# Finding the biaxial strain in the (0001) plane that gives B2SbAs (P3m1) its target band gap

At which biaxial strain in the (0001) plane does the band gap of B2SbAs (P3m1) hit 0.484 eV, within 0.005 eV? We find out by running PBEsol calculations in VASP 6.6.1. For this study, runs are limited to -2.4, -1.6, -0.8 and 0 %, with nothing in between.

At 0 %, the first result is 0.510 eV. Run one was already at the end of the range, and the value was too high. That leaves one direction to go, so the next run used −0.8 %. Result: 0.486 eV. That result is within the tolerance, which wraps up the search after two runs.